We seek the pressure that brings the density of NiPdPt2Si4 (Pm) to 9.920 g/cm³. The tolerance is 0.050 g/cm³. Calculations use MACE-MPA-0 in MACE. Calculations are available only at 0, 5, 10, 15 and 20 GPa.

Run one uses 0 GPa and gives 9.626 g/cm³.

The value so far is too low. Since pressure raises the density, the next run uses 5 GPa. It gives 9.902 g/cm³. The target is reached within the tolerance. In total, two runs were made.